Which of 13 crystals of space group C2/m that contain nitrogen has a bulk modulus of 223 GPa, within 8 GPa? The bulk modulus is calculated for one candidate at a time with PBEsol in VASP.

Earlier calculations provide the formation energy for every candidate, as shown in the following table.

| candidate | formation energy (eV/atom) |
|---|---|
| Mg2ZnC3N6 | -0.483 |
| ScGa2In3N6 | -0.286 |
| Sc2Ga2InN5 | -0.824 |
| YScAl2N4 | -1.525 |
| K2NaN9 | -0.221 |
| Sc3InN4 | -1.500 |
| Mg2CdC3N6 | -0.446 |
| TiMoN2O2 | -1.625 |
| Mg2HgC3N6 | -0.304 |
| Sc3Al2N5 | -1.718 |
| Sc2AlInN4 | -1.255 |
| Sc4AlN5 | -1.885 |
| KNa2N9 | -0.204 |

Previous results for crystals of space group C2/m that contain nitrogen point to a common trend, in which candidates with a higher formation energy mostly have a lower bulk modulus. This trend is used to pick the next candidate.

The first crystal to be calculated is YScAl2N4, and the result is 204 GPa. The last result falls short of the target, so TiMoN2O2 is calculated next, with a lower formation energy of -1.625 eV/atom. It gives 185 GPa. The value for TiMoN2O2 went in the wrong direction, despite what the formation energy suggested. The formation energy alone does not fix the result, so the search carries on. Since the value is too low, a candidate with a lower formation energy is chosen next. This is Sc4AlN5, whose formation energy is -1.885 eV/atom, and its result is 217 GPa. This crystal is the one that was looked for, so the search ends here.